Setting the mean nearest-neighbour distance of Li3NbS4 (P-43m) by variation of biaxial strain in the (001) plane

The question addressed was at what biaxial strain in the (001) plane the mean nearest-neighbour distance of Li3NbS4 (P-43m) would be 2.3614 Å, with a tolerance of 0.0006 Å. It was answered by a series of PBEsol calculations in VASP 6.6.1. Only the settings 0, +0.75, +1.5 and +2.25 % were accessible to the calculations.

Starting at 0 %, the calculation gave a value of 2.3573 Å. The current value was too low, and because stretching a crystal usually moves its atoms apart, the search turned to the side this implied. At +0.75 % the result was 2.3612 Å. As this was within the tolerance, the search stopped at that point.